Searching crystals that contain platinum for a chosen density

We have 10 crystals that contain platinum and want one whose density is 10.6 g/cm³, give or take 0.2 g/cm³. The density is calculated with SevenNet at the SevenNet-0 level, one crystal at a time. The following table gives the mean atomic mass of each candidate. These values are already known.

\begin{tabular}{lrr}
\hline
candidate & structure & mean atomic mass (u) \\
\hline
Fe3Ni2AgPt6 & C2/m & 130 \\
Pt2Sn3 & P6\_3/mmc & 149 \\
YNbPt2 & Amm2 & 143 \\
NiPt2Ru & P4/mmm & 137 \\
Al2CoPtRu2 & P4mm & 85 \\
Fe2Co2Ni3Pt & Pmm2 & 75 \\
HfPtBi & I4mm & 194 \\
MnNiPtRu & Pmmm & 102 \\
Ga2FePt & P4/mmm & 98 \\
PtRhO4 & Cmmm & 60 \\
\hline
\end{tabular}

We can use earlier results for crystals that contain platinum here: those with a higher mean atomic mass mostly have a higher density, so this guides the choice. First, Pt2Sn3: the calculation gives 11.1 g/cm³. The result is above the target, so the next candidate should have a lower mean atomic mass. We choose YNbPt2, with 143 u, and get 12.1 g/cm³. With YNbPt2, we have moved away from the target despite the rule of thumb. The mean atomic mass alone does not decide the result, and we carry on searching. Since the value is too high, we look for a lower mean atomic mass. Fe3Ni2AgPt6 has 130 u, and its result is 15.2 g/cm³. For Fe3Ni2AgPt6, the result moved away from the target, not towards it. The mean atomic mass clearly does not tell the whole story, so the search goes on. Since the value is too high, we look for a lower mean atomic mass. Fe2Co2Ni3Pt has 75 u, and its result is 10.7 g/cm³. That falls within the tolerance, so the search among the crystals is complete.